The aim was a mean nearest-neighbour distance of 2.139 Å for NbN (WC type), within 0.002 Å, by varying the thickness of a film with (11-20) faces. Calculations used PBEsol in GPAW. Only 5.9, 7.3, 8.8 and 10.3 Å are available as settings for the runs.

Starting at 5.9 Å, we obtain 2.099 Å. An extreme setting was tried first. It gave a value that was too low, which left settings on one side only. The second run, with 8.8 Å, gave 2.138 Å. The result is close enough to 2.139 Å, so no further runs were needed.